### Screening of crystals of space group P-3m1 for a set band gap

Here, 13 crystals of space group P-3m1 are candidates, and the task is to find one whose band gap is 0.560 eV, within 0.100 eV. Band gap is calculated for each in turn with PBEsol in CP2K. The table below lists the formation energy of each candidate, taken from earlier calculations.

```
candidate     formation energy (eV/atom)
Ba2SrHf3O9                         −3.53
Hf2As2S                            −0.82
TiMoN2                             −1.25
LaIn2BiO6                          −1.88
SrCa3Nb2O9                         −2.86
ZrMoN2                             −1.09
ZrTa2C3                            −0.86
Hf3Ta3Al6C10                       −0.48
Sr3SeO2                            −2.40
Al3NiRu2                           −0.68
CsLiI2                             −1.48
HfMoN2                             −1.14
Sc2Ge2Te5                          −0.67
```

In earlier results for crystals of space group P-3m1, crystals with a higher formation energy mostly show a smaller band gap, and the candidates are chosen accordingly.

The first candidate is Ba2SrHf3O9, with a band gap of 3.553 eV. CsLiI2 follows, as its formation energy of −1.48 eV/atom is higher and the last result was too high. The result is 3.216 eV. Too high. Next comes Hf3Ta3Al6C10, whose formation energy is higher at −0.48 eV/atom, and it gives 0.000 eV. Using a straight line through the last two results, the target formation energy is about −0.65 eV/atom. Among the remaining candidates Sc2Ge2Te5 is closest, at −0.67 eV/atom, and yields 0.508 eV. Here the result falls within the tolerance, identifying this crystal as the one looked for.